### Setting the band gap of InP (zinc blende) by variation of biaxial strain in the (001) plane

The question addressed was at what biaxial strain in the (001) plane the band gap of InP (zinc blende) would be 1.01 eV, with a tolerance of 0.02 eV. It was answered by a series of G0W0@PBE calculations in VASP. The crystal structures had been relaxed beforehand with PBEsol. No settings other than -3, -1.5, 0, +1.5 and +3 % could be used for the runs.

Starting at +3 %, the calculation gave a value of 0.84 eV. Since the first run already lay at an end of the range and fell below the target, the remaining choices lay on a single side. The search moved to +1.5 %, where the result was 1.02 eV. The run at +1.5 % gave 1.02 eV, which met the target of 1.01 eV, so the search concluded after two runs.